Selecting a candidate by ionisation energy from films with (010) faces

Question: which of 10 films with (010) faces has an ionisation energy of 5.786 eV, within 0.100 eV? The ionisation energy is calculated for one candidate at a time with HSE06@PBE in GPAW 26.7.0. Before these calculations, all structures were relaxed using r2SCAN. The table below lists the band gap of each candidate, taken from earlier calculations.

\begin{tabular}{lrrr}
\hline
candidate & crystal structure & film & band gap (eV) \\
\hline
GeSnTe2(010) & Cm & 10.7 Å & 0.94 \\
Mg3ZnCd2Te6(010) & Cm & 20.4 Å & 2.35 \\
AlIn2As3(010) & Imm2 & 12.6 Å & 1.50 \\
AlGaO3(010) & Cc & 8.4 Å & 4.92 \\
In2O3(010) & Pbcn & 8.3 Å & 1.65 \\
Cd3Te2Se(010) & Imm2 & 20.2 Å & 1.53 \\
SiGe(010) & Cm & 3.9 Å, H-capped & 2.80 \\
ZrHfSe4(010) & P2\_1/m & 4.0 Å & 2.69 \\
MgCd2S3(010) & Imm2 & 12.2 Å & 2.94 \\
SnSiO4(010) & Cmmm & 9.7 Å & 3.20 \\
\hline
\end{tabular}

Within films with (010) faces, the band gap and the ionisation energy have tended to rise together: those with a larger band gap mostly have a higher ionisation energy. This informs the choice.

1. First up is GeSnTe2(010), at 4.927 eV.
2. The value is below target. A larger band gap should help, so In2O3(010) (band gap 1.65 eV) was run next and gives 7.614 eV.
3. Drawing a straight line through the last two points places the target near a band gap of 1.17 eV. AlIn2As3(010) (1.50 eV) is nearest among those left and gives 5.269 eV.
4. Next, Cd3Te2Se(010), picked for its larger band gap of 1.53 eV because the last value was too low. It returns 5.734 eV.

The crystal meets the requirement, so no further candidates are checked. Total: four runs.